Using CP2K and PBE, we sought the biaxial strain in its plane at which the band gap of GeSe (single layer) comes to 1.19 eV, with a tolerance of 0.01 eV. The possible settings are -1, 0, +1 and +2 %, and no others.

The first run, at 0 %, gives 1.12 eV. That is too low, and one run does not show which way to go, so a second run follows at +2 %. It gives 1.26 eV. A linear estimate from the last two runs puts the target at about +1.0 %, so we run the closest setting, +1 %, and get 1.19 eV. That is within tolerance, so no further run is needed. The search took three runs.